Sought is the pressure at which TiWO5 (I4mm) has a minimum direct gap of 0.948 eV, within 0.010 eV. Calculations with vdW-DF-cx in SIESTA are used. Calculations can be carried out only at 0, 4, 8, 12 and 16 GPa.

The calculation at 0 GPa yields 0.658 eV. With the end of the range already tried and found too low, the remaining settings all lay on one side. Of these, 4 GPa was chosen next. It gave 0.724 eV.

A straight line through the last two runs reaches the target at about 17.6 GPa. The nearest available setting is 16 GPa, which gives 0.947 eV. The target of 0.948 eV is thus met within the tolerance, and the search is concluded after three runs.